Which of 8 crystals that contain tungsten has a density of states near the Fermi level of 0.48 states/eV per atom, within 0.01 states/eV per atom? We calculate the density of states near the Fermi level with SCAN+rVV10 in VASP, one candidate at a time.

Earlier calculations provide the volume per atom of every candidate, as listed here.

<table>
<tr><th>candidate</th><th>structure</th><th>volume per atom (Å³)</th></tr>
<tr><td>TaNb2W5</td><td>I4/mmm</td><td>16.24</td></tr>
<tr><td>WMo</td><td>Cmmm</td><td>15.58</td></tr>
<tr><td>Ti2TaW5</td><td>I4/mmm</td><td>15.72</td></tr>
<tr><td>MgPt2W</td><td>P4/mmm</td><td>14.87</td></tr>
<tr><td>W4C3</td><td>Cmmm</td><td>11.08</td></tr>
<tr><td>Ti2WSi6</td><td>C222</td><td>13.60</td></tr>
<tr><td>TaW5Mo2</td><td>I4/mmm</td><td>15.76</td></tr>
<tr><td>WMoSi4</td><td>P4/mmm</td><td>13.27</td></tr>
</table>

Earlier results for crystals that contain tungsten show that those with a larger volume per atom mostly have a higher density of states near the Fermi level as well. We use this to guide the choice among the candidates.

We begin with MgPt2W, which gives 0.40 states/eV per atom. The result is below the target. We therefore move to a larger volume per atom and try WMo (15.58 Å³), which gives 0.48 states/eV per atom. That makes this crystal the one we wanted, and the search is done.